### A crystal with a target longitudinal speed of sound among crystals that contain iron

Which of 16 crystals that contain iron has a longitudinal speed of sound of 4.25 km/s, within 0.10 km/s? I worked through them one at a time with PET-OMat-S calculations in UPET 0.3.1.

The table below lists the volume per atom of every candidate, as known from earlier calculations.

| candidate | structure | volume per atom (Å³) |
|---|---|---|
| Al3Fe4 | I4/mmm | 12.5 |
| Fe6CoNi2Pd2Pt | Cm | 12.6 |
| Ga4FeAgSe8 | C2 | 25.3 |
| ZrFe2PbO6 | R3 | 12.5 |
| Cr3FeC4 | Pmmm | 8.4 |
| MnFe3Pt4 | I4/mmm | 14.2 |
| Li3Fe3PtO8 | R-3m | 10.3 |
| Al3FeNi3Ag | P4mm | 12.5 |
| FeCoNi2 | P-3m1 | 11.0 |
| FeCo2Ni2 | I4/mmm | 11.0 |
| Fe3Pd2Pt | P4/mmm | 13.9 |
| FeNi | P4/mmm | 11.2 |
| FeCoNi4Pt3 | Cm | 12.6 |
| Fe4TeS7 | R3 | 14.1 |
| ZnFe2HgSb4 | P-3m1 | 20.8 |
| K2FeAuH6 | P4/mmm | 12.4 |

Earlier results for crystals that contain iron suggest that the longitudinal speed of sound is mostly lower when the volume per atom is larger. That guided my choice.

1. I began with Fe3Pd2Pt. Its longitudinal speed of sound comes out at 4.76 km/s.
2. With the value too high, the next candidate is MnFe3Pt4, with a larger volume per atom (14.2 Å³). It yields 4.30 km/s.

So this crystal is the answer, after two runs.